**Locating the strain along [1-100] under uniaxial stress at which Y2GaInO6 (P-6m2) attains a given uniaxial stress**

Calculations with PET-OMat-S+D3(BJ) in UPET are used to locate the strain along [1-100] under uniaxial stress at which the uniaxial stress of Y2GaInO6 (P-6m2) reaches -2.939 GPa to within 0.300 GPa. Runs are limited to -2, -1, +1 and +2 %, and no intermediate settings are available.

The first run, at +2 %, gives 3.013 GPa.

Physically, more stretching needs more tensile stress. As the value so far is too high, the next run was made with -1 %, which yields -1.502 GPa.

From the last two runs, a linear estimate puts the target at roughly -2.0 %. The run at -2 %, the nearest available setting, gives -3.029 GPa.

With this, the target of -2.939 GPa is met within the tolerance, and the search stops here.